Among 13 films with (11-20) faces that contain selenium, is there one whose minimum direct gap comes to 0.656 eV, within 0.080 eV? The minimum direct gap of each candidate is worked out in turn, using PBEsol in VASP 6.6.1.

Previous calculations supply the mean nearest-neighbour distance of all the candidates, gathered in the table below.

```
candidate,crystal structure,film,mean nearest-neighbour distance (Å)
GeSn2Te2Se(11-20),P3m1,8.5 Å,2.7752
Zn3SeS2(11-20),P3m1,3.9 Å,2.2644
Sn2PbTe2Se(11-20),P3m1,6.6 Å,2.8218
Mg3Hg2SeS4(11-20),R3m,6.2 Å,2.4406
Pb3SeS2(11-20),P-3m1,8.4 Å,2.7472
Zn4CdSe5(11-20),R3m,4.0 Å,2.3886
ScInSeS(11-20),–,"7 Å, Se at the surface",2.5891
MgZn3CdSe5(11-20),R3m,8.2 Å,2.4315
MgZn2Se3(11-20),P3m1,6.1 Å,2.4187
Zn2CdSeS2(11-20),P3m1,7.9 Å,2.3396
CdPbSeS(11-20),R3m,6.0 Å,2.5443
MgSnPbSe3(11-20),P3m1,8.3 Å,2.6924
MgZnSe2(11-20),R3m,4.1 Å,2.4007
```

The choice is guided by what earlier results show for films with (11-20) faces that contain selenium: those with a larger mean nearest-neighbour distance mostly have a smaller minimum direct gap.

We start with Zn3SeS2(11-20), which gives 2.709 eV.

That is too high, so the next candidate should have a larger mean nearest-neighbour distance: GeSn2Te2Se(11-20), with 2.7752 Å. It gives 0.650 eV.

At 0.650 eV, GeSn2Te2Se(11-20) is close enough to 0.656 eV, so the search ends after two runs.